Search among crystals that contain sulfur for a given minimum direct gap

For 13 crystals that contain sulfur, the aim is to find one with a minimum direct gap of 2.192 eV (tolerance 0.060 eV). The minimum direct gap was obtained one candidate at a time, using PBE+D3(BJ) in CP2K 2026.2. Structural relaxation was done separately with r2SCAN, and the relaxed structures were used as input.

Values of mean atomic mass are known in advance for all candidates and are shown below.

\begin{tabular}{lr}
\hline
candidate & mean atomic mass (u) \\
\hline
AgGaS2 (I-42d) & 60.43 \\
Zn3TeSeS (P3m1) & 72.46 \\
K5NaS3 (P-62m) & 34.96 \\
K5LiS3 (P-62m) & 33.18 \\
Li4Cd2GeSnS8 (Pm) & 43.77 \\
Zn2CdHg2S5 (Imm2) & 80.47 \\
Zn3SeS2 (P3m1) & 56.54 \\
Mg3TeSeS (P3m1) & 51.92 \\
Mg2Hg2SeS3 (R3m) & 78.12 \\
Cd3Se2S (R3) & 87.87 \\
K5CuS3 (P-62m) & 39.47 \\
Cd3SeS2 (P3m1) & 80.05 \\
LiInS2 (I-42d) & 46.47 \\
\hline
\end{tabular}

Previous results on crystals that contain sulfur were used as a guide. For these, a higher mean atomic mass has mostly been accompanied by a smaller minimum direct gap. The search begins with Cd3Se2S. Its minimum direct gap comes out as 0.710 eV. This is too low, so a crystal with a lower mean atomic mass is taken next: Li4Cd2GeSnS8, with a mean atomic mass of 43.77 u. It gives 2.176 eV. This is therefore the crystal that was being looked for, with the target of 2.192 eV met within tolerance.